# Finding the pressure for a target minimum direct gap in HfSeS (P3m1)

This search concerns HfSeS (P3m1) and its minimum direct gap. The target is 1.530 eV, with a tolerance of 0.006 eV. The setting to vary is the pressure, and the runs use PBE+D3(BJ) in VASP. We can run calculations at the following settings only: 0, 0.5, 1 and 2 GPa.

At 0 GPa, the first run gives 1.573 eV. With the starting setting at the edge of what is available and its result above the target, the search can only proceed in one direction. It moves to 1 GPa, where the calculation returns 1.531 eV. The result lies within the tolerance. The search took two runs in total.